**Searching films that contain ruthenium for a chosen work function**

Here are 12 films that contain ruthenium. We want one whose work function comes to 4.30 eV, within 0.03 eV. Candidates are calculated one after another with r2SCAN in the unnamed code.

The following table shows the mean nearest-neighbour distance of each candidate. These values come from earlier calculations.

| candidate | crystal structure | film | mean nearest-neighbour distance (Å) |
|---|---|---|---|
| RuO2(110) | Pa-3 | 6.8 Å | 1.8888 |
| BaRu2O6(11-20) | P-31m | 7.9 Å | 1.9271 |
| Zr3PtRuW2Si2(010) | – | 12 Å, Pt at the surface | 2.5897 |
| RuWN(100) | P4/nmm | 4.2 Å | 1.9964 |
| Ru2Si(100) | Pnma | 10.5 Å | 2.4403 |
| Al3Ru4Mo(100) | I4/mmm | 10.6 Å | 2.5576 |
| SrRu2As2(100) | I4/mmm | 8.3 Å | 2.5730 |
| Zn3Ru(100) | I4/mmm | 7.4 Å | 2.5377 |
| RuSi(110) | CsCl type | 10.3 Å | 2.4710 |
| TiRu2Si(110) | Heusler | 14.7 Å | 2.5449 |
| TiAl5Ru6(010) | Cmmm | 6.3 Å | 2.5650 |
| Al2CuRu(110) | P4/mmm | 4.3 Å | 2.5384 |

In earlier results for films that contain ruthenium, those with a larger mean nearest-neighbour distance mostly had a smaller work function. This rule shapes which candidate comes next.

1. The first candidate is Zr3PtRuW2Si2(010). Its work function comes out at 4.16 eV.
2. This is below the target. A candidate with a smaller mean nearest-neighbour distance should help, and Ru2Si(100) has one, at 2.4403 Å. Its result is 4.41 eV.
3. Drawing a straight line through the last two results suggests a mean nearest-neighbour distance of about 2.5060 Å. Next is Zn3Ru(100), which comes nearest with 2.5377 Å. It returns 4.29 eV.

This crystal matches 4.30 eV closely enough. The search is over.